Finding the biaxial strain in the (110) plane that gives BaSrHf2O6 (P4/mmm) a target density

At which biaxial strain in the (110) plane does the density of BaSrHf2O6 (P4/mmm) come to 8.09 g/cm³, within 0.02 g/cm³? To answer this, PET-OMat-S+D3(BJ) calculations are run in UPET at several settings. No run can be made at settings other than -1.6, -0.8, 0, +0.8 and +1.6 %.

A first run is made at -0.8 %. It gives 7.99 g/cm³.

The next setting follows from the fact that stretching a crystal usually lowers its density. Since the value so far is too low, the run is made at -1.6 %, and the result is 8.09 g/cm³.

With this result inside the tolerance, the workflow stops, having used two runs in total.